A series of PBEsol calculations in VASP 6.6.1 was undertaken to establish the pressure at which the mean nearest-neighbour distance of CsW3O9 (P6/mmm) lies within 0.001 Å of 2.017 Å. Runs are possible at 0, 2.5, 5, 7.5 and 10 GPa and at no other settings.

The initial run was made at 0 GPa and produced 2.025 Å.

The value obtained so far is too high. Since pressure usually brings the atoms closer together, the next run was made at 5 GPa, which gives 2.009 Å.

On a straight-line estimate through the last two results, the target lies at about 2.5 GPa. The next run was therefore made at 2.5 GPa, the nearest possible setting, and gave 2.017 Å.

The search is therefore complete, having required three runs in total.